The aim is to find, among 13 crystals of space group Cm that contain selenium, one with a formation energy of -0.53 eV/atom, within 0.02 eV/atom. Candidates are calculated one by one with PBE+D3 in CP2K.

The mean nearest-neighbour distance of every candidate is known from earlier calculations:

```
candidate     mean nearest-neighbour distance (Å)
Sb6Te4Se3S2                                  2.89
AlGa2InSe6                                   2.52
BiSb3Se6                                     2.86
Cd3Te2Se                                     2.75
Bi3SbTe3Se2S                                 2.92
BiSbSe3                                      2.74
BiSb3Te5Se                                   3.04
Zn4Se3S                                      2.39
LiGaSeS                                      2.31
Bi4TeSe3S2                                   2.88
Hg3SeS2                                      2.58
Bi6Te4Se3S2                                  2.97
Bi3SbTe3Se3                                  2.95
```

Earlier results for crystals of space group Cm that contain selenium show that a larger mean nearest-neighbour distance mostly goes with a higher formation energy. This guides the choice.

1. The first candidate is Hg3SeS2, with a formation energy of -0.20 eV/atom.
2. Too high, so the search moves to a smaller mean nearest-neighbour distance and takes LiGaSeS (2.31 Å), which yields -0.96 eV/atom.
3. A linear estimate gives a mean nearest-neighbour distance of about 2.46 Å for the target. Among those left, AlGa2InSe6 with 2.52 Å is closest, and its value is -0.54 eV/atom.

This is the crystal the search was looking for.